## Finding a chosen formation energy among crystals that contain barium

Which of 9 crystals that contain barium has a formation energy of -1.6755 eV/atom, within 0.0800 eV/atom? The formation energy is calculated for one candidate at a time. The calculations use PBEsol in GPAW 26.7.0.

The table below shows the known mean atomic mass of each candidate.

| candidate | mean atomic mass (u) |
|---|---|
| Ba2Hf7S16 (R-3) | 81.5 |
| BaSrBi4O12 (P2/m) | 69.6 |
| BaSnTe2 (R-3m) | 127.8 |
| BaSrHf2O6 (Fm-3m) | 67.8 |
| BaSnO2 (P2_1/c) | 72.0 |
| BaSrZrSnO6 (P4_2/mmc) | 53.1 |
| BaPtPb (P-6m2) | 179.9 |
| BaY2NiO5 (Immm) | 50.4 |
| Ba4SiGe3O12 (P1) | 49.4 |

For crystals that contain barium, earlier results link two properties. When the mean atomic mass is higher, the formation energy is mostly higher. The search follows this trend.

BaSrZrSnO6 is calculated first. The result is -2.8463 eV/atom. The value falls short. So the search moves to a higher mean atomic mass. Next is Ba2Hf7S16, with 81.5 u. It yields -1.6661 eV/atom. This is the crystal we were looking for.